### Finding the right share of W replaced by Nb for the lattice parameter a of W2Te3S (single layer)

We looked for the share of W replaced by Nb that brings the lattice parameter a of W2Te3S (single layer) to 6.8874 Å, with a tolerance of 0.0200 Å, using r2SCAN in VASP. Only the settings 0, 25, 50, 75 and 100 % were possible for the runs.

The run at 50 % comes out at 7.0567 Å. The result is too high. With only one point the direction is unclear, so we checked 100 % as well: 7.2149 Å. The direction was wrong. On the other side, at 25 %, the result is 6.9624 Å. From a straight line through the last two runs we expect the target at about 3 %. The nearest setting is 0 %, giving 6.8941 Å. This meets the target of 6.8874 Å within the tolerance, which ends the search.